Which of the crystals that contain indium has the wanted minimum direct gap?

Task: among 8 crystals that contain indium, find one with a minimum direct gap of 3.821 eV, within 0.080 eV. Each candidate is calculated separately with G0W0@PBEsol in VASP 6.6.1. Structures were not relaxed with the method used here but earlier, with PBE. For every candidate, the mean atomic mass is already available:

\begin{tabular}{lrr}
\hline
candidate & structure & mean atomic mass (u) \\
\hline
AlInO3 & R3c & 38 \\
AlInCu2O4 & P-3m1 & 42 \\
Y3Sc2InN6 & P3m1 & 46 \\
AlInP2 & R3m & 51 \\
AlGaInP3 & P3m1 & 51 \\
Al2InP3 & Pmm2 & 44 \\
Sc3InO6 & R3 & 35 \\
ScInN2 & Cm & 47 \\
\hline
\end{tabular}

In earlier results for crystals that contain indium, crystals with a higher mean atomic mass mostly show a smaller minimum direct gap. That is the rule used here to select candidates.

1. As a first candidate, AlGaInP3 gives 1.661 eV.
2. That is too low, so the next candidate should have a lower mean atomic mass: AlInCu2O4, with 42 u. It gives 2.352 eV.
3. Too low. A lower mean atomic mass is needed, so Sc3InO6 (35 u) is next, giving 5.276 eV.
4. A straight line through the last two results puts the target at a mean atomic mass of about 38 u. Among the candidates left, AlInO3 comes nearest (38 u), and it gives 3.848 eV.

Since the result lies within the tolerance, the search is over and this crystal is the one sought.